## Dependence of the density of CdTe (zinc blende) on biaxial strain in the (111) plane

We determine the biaxial strain in the (111) plane at which the density of CdTe (zinc blende) reaches 5.326 g/cm³, within 0.010 g/cm³, using PBE calculations in CP2K 2026.2. Calculations are available only at -1, 0, +1 and +2 %.

The first run, at 0 %, gives 5.461 g/cm³.
The value so far is too high. Since stretching a crystal usually lowers its density, the next run used +1 %, which gave 5.396 g/cm³.
From the last two runs, a linear estimate puts the target at about +2.1 %. The closest available setting is +2 %, which gives 5.331 g/cm³.
The result meets the target of 5.326 g/cm³ within the tolerance, ending the search after three runs.